Candidates come from a set of 13 crystals that contain nitrogen, and PBEsol calculations in the unnamed plane-wave code give the density of each in turn until one reaches 3.527 g/cm³, within 0.300 g/cm³. The table below lists the known mean atomic mass for every candidate.

\begin{tabular}{lr}
\hline
candidate & mean atomic mass (u) \\
\hline
AlGaSbN (Pmm2) & 58.12 \\
Al6AsN5 (Cm) & 25.57 \\
AlB3As3N (P3m1) & 37.27 \\
TaNb4C2N3 (P-6m2) & 61.86 \\
Ga4In8Sb10PN (P3m1) & 102.50 \\
TaWN2 (Cm) & 98.20 \\
Mg2GeSnN4 (Pc) & 37.00 \\
Sc4BN5 (C2/m) & 26.07 \\
GaB2PN2 (Imm2) & 25.06 \\
AlGa2Bi2N5 (I-4m2) & 65.44 \\
Ca3Mg3N4 (C2) & 24.92 \\
Ga3In2N5 (C2) & 50.88 \\
HfSi2Ge3N8 (Pm) & 40.33 \\
\hline
\end{tabular}

The choice follows a trend in earlier results for crystals that contain nitrogen: where the mean atomic mass is higher, the density is mostly higher as well.

A calculation on AlGaSbN opens the search and returns 5.303 g/cm³.

The result lies above the target. We move to a lower mean atomic mass and take HfSi2Ge3N8 (40.33 u), which yields 5.406 g/cm³.

With HfSi2Ge3N8, the result moves the wrong way despite the rule of thumb. Other factors besides the mean atomic mass matter, and the search goes on. Since the value is too high, the next choice is Ca3Mg3N4, with a lower mean atomic mass of 24.92 u. The calculation returns 2.773 g/cm³.

We next calculate Sc4BN5, whose mean atomic mass of 26.07 u lies nearest to the estimate of about 29.33 u from a straight line through the last two results. It gives 4.233 g/cm³.

To bring the result down toward the target, we choose a lower mean atomic mass: GaB2PN2 with 25.06 u, giving 2.921 g/cm³.

The result lies below the target. We move to a higher mean atomic mass and take Al6AsN5 (25.57 u), which yields 3.528 g/cm³.

This crystal matches the target of 3.527 g/cm³, so no further candidate is needed.